## Screening crystals of four elements for a given band gap

The search covers 8 crystals of four elements, with the goal of a band gap of 0.879 eV to within 0.200 eV. Candidates are calculated one by one with LDA as implemented in Elk. Before these calculations, the structures had been relaxed with HSE06.

The table lists each candidate together with its mean atomic mass, which is already known.

```
candidate,mean atomic mass (u)
NbAlPb2O6 (Fm-3m),63
Ba2ZrSnO6 (Fm-3m),58
MgSn2SeS2 (I4/mmm),67
MgPb2SeS2 (I4/mmm),97
ZrGe2SnO6 (P4/mmm),45
InAgTeSe (I2_12_12_1),107
La2ScAlO6 (R-3),45
ZrSnPb2O6 (P4/mmm),72
```

In earlier results for crystals of four elements, those with a higher mean atomic mass mostly had a smaller band gap. The search relies on this trend when choosing candidates.

1. The first calculation is made for La2ScAlO6 and yields 4.280 eV.
2. This is too high, so the next candidate should have a higher mean atomic mass: MgPb2SeS2, with 97 u. It gives 0.853 eV.

That result is within the tolerance, so this is the crystal that was sought.